### What biaxial strain in the (0001) plane gives Cd3Hg3SeS5 (P3m1) the mean nearest-neighbour distance we want?

The aim is to find the biaxial strain in the (0001) plane that gives Cd3Hg3SeS5 (P3m1) a mean nearest-neighbour distance of 2.5607 Å, within 0.0010 Å. This is worked out with a series of calculations using r2SCAN in VASP 6.6.1. Only -3, -2, -1 and 0 % are available as settings for the runs.

The search opens at 0 %, with a result of 2.5681 Å. With the current value too high, we can use a simple physical fact. Stretching a crystal usually moves its atoms apart. Following this, the search moves to −2 % and obtains 2.5510 Å. On a straight line through the last two points, the target sits at about −0.9 %. The closest setting available is −1 %, with a result of 2.5602 Å. With this result inside the tolerance, the search is complete after three runs.